## Biaxial strain in the (001) plane and the density of In4NiAg (I422)

The aim is to find the biaxial strain in the (001) plane at which In4NiAg (I422) has a density of 8.61 g/cm³ within 0.01 g/cm³, using r2SCAN calculations in the unnamed plane-wave code. Runs are available only at -0.5, 0, +0.5 and +1 %.

The search starts at +0.5 %, where the value is 8.51 g/cm³. Because stretching a crystal usually lowers its density, a value that is too low calls for a move toward 0 %. That run gives 8.56 g/cm³. From the last two runs, a straight line places the target at roughly -0.50 %, so the nearest available setting, -0.5 %, is run next and gives 8.61 g/cm³. This meets the target of 8.61 g/cm³ within the allowed deviation. No further runs are needed.

The runs described above are summarized below in chronological order.

| strain (%) | density (g/cm³) |
|---|---|
| 0.5 | 8.51 |
| 0 | 8.56 |
| -0.5 | 8.61 |